# Locating a crystal with a specified electron affinity among films that contain tin

To find a crystal among 8 films that contain tin with an electron affinity of 2.9 eV, within 0.1 eV, the candidates were calculated one by one with PBE, using VASP 6.6.1. Relaxation of the crystal structures had been carried out beforehand with PBEsol.

Values of the band gap for all candidates came from earlier calculations and are shown below.

```
candidate        crystal structure             film  band gap (eV)
SrSnS3(010)                   Pnma            3.9 Å          2.631
SnPb4Se5(010)                 R-3m            4.3 Å          1.336
SnPbTeSe(11-20)                R3m            8.8 Å          0.750
SiGeSnN4(010)               P2_1/m            7.8 Å          0.296
Ge4SnTe5(010)                   Cm            4.2 Å          0.383
TiSnSe4(110)                  Imma           10.4 Å          0.493
Si2GeSn(11-20)                P3m1  4.0 Å, H-capped          2.512
SnSO(001)                    P2_13            5.7 Å          0.584
```

Among films that contain tin, earlier results had shown that a larger band gap was mostly accompanied by a smaller electron affinity. I used this to choose the next candidate. The calculation for SnPb4Se5(010), the first candidate, gave 3.3 eV. As the result lay above the target, Si2GeSn(11-20) was taken next for its larger band gap of 2.512 eV, and it gave 2.9 eV. This crystal therefore matched the target of 2.9 eV, and the search was complete after two runs.